The question is at which biaxial strain in the (001) plane the volume per atom of FeCoNi2 (Pmma) comes to 11.209 Å³, within 0.020 Å³. It was answered by calculations with MACE-MPA-0 using MACE 0.3.16. No settings other than -1.6, -0.8, 0, +0.8 and +1.6 % can be used in the calculations.

Initially, a value of 10.988 Å³ was obtained at -1.6 %.

The result up to this point was too low. This, together with the fact that stretching a crystal usually gives it more volume, led to 0 % being calculated next, and 11.211 Å³ was obtained.

This meets the target of 11.209 Å³: at 0 %, 11.211 Å³ is obtained. The search required two runs.